A screen of crystals of space group P4/nmm for a chosen volume per atom

Among 13 crystals of space group P4/nmm, we searched for one with a volume per atom of 17.19 Å³, within 0.30 Å³, calculating the volume per atom with r2SCAN+D3(BJ) in VASP for one candidate at a time. For all candidates, the mean atomic mass was available beforehand and is listed below.

```
candidate	mean atomic mass (u)
Bi2S2O	99.62
CdSnO2	65.78
BaO	76.66
LiBeAs	30.29
Cd2FeClO3	52.02
SrPbF4	61.80
LiHO	7.98
LaCuSeO	74.36
PBr5	71.75
ZnSnO2	54.02
BaPbF4	70.09
ZnSe	72.18
CaPbF4	53.88
```

Candidates were chosen according to earlier findings for crystals of space group P4/nmm, in which a higher mean atomic mass mostly accompanied a larger volume per atom.

For SrPbF4, calculated first, the volume per atom came out as 15.90 Å³. This result was too low, so a crystal with a higher mean atomic mass was taken next: BaPbF4, with 70.09 u, gave 17.09 Å³. This value fell within the tolerance, so the crystal was accepted and the search was concluded.